The aim was to find which of 10 crystals that contain germanium has a minimum direct gap of 4.222 eV to within 0.100 eV. Candidates were calculated one after another with VASP at the PBE level.

The following table lists the candidates together with their mean nearest-neighbour distance, taken from earlier calculations.

| candidate | mean nearest-neighbour distance (Å) |
|---|---|
| GePb3Te4 (P4/mmm) | 3.15 |
| Sc2GeTe4 (I-4m2) | 2.92 |
| SiGe2SnO8 (P-1) | 1.86 |
| HfSi2GeO8 (P2) | 1.83 |
| Si7Ge (Cmm2) | 2.37 |
| Cs2Ge2I3Cl3 (P-4m2) | 3.03 |
| Zr2HfGeO8 (P-42m) | 1.97 |
| HfSi2Ge3N8 (Pm) | 1.80 |
| SiGeO4 (P6_3) | 1.64 |
| Y2GeO5 (C2/c) | 1.93 |

Candidates were selected with the help of earlier results for crystals that contain germanium, which show that a larger mean nearest-neighbour distance mostly coincides with a smaller minimum direct gap. The search was started with Sc2GeTe4, giving 0.230 eV. Since the value fell short of the target, SiGeO4, with a smaller mean nearest-neighbour distance of 1.64 Å, was calculated next, yielding 4.277 eV. This crystal is therefore the one that was sought, and the search was ended.